You wanted to know what strain along [1-100] under uniaxial stress brings the minimum direct gap of K2CaC2O6 (R-3m) to 4.313 eV, give or take 0.008 eV. I ran PBEsol+D3 calculations in SIESTA 5.4.2 to find out. I should mention that I'm limited to 0, +1.5, +3 and +4.5 %, and runs at any other setting aren't possible.

Starting at 0 %, I obtained 4.335 eV. The first run used a setting at one end of the range, and its result was too high. That leaves only the settings on one side, so I tried +1.5 % next, which gave 4.293 eV. None of the available settings gets within the tolerance. The target of 4.313 eV sits between the results for 0 % and +1.5 %, adjacent settings, and the better of them is +1.5 % with 4.293 eV. A linear interpolation suggests the target would be reached at about +0.8 %.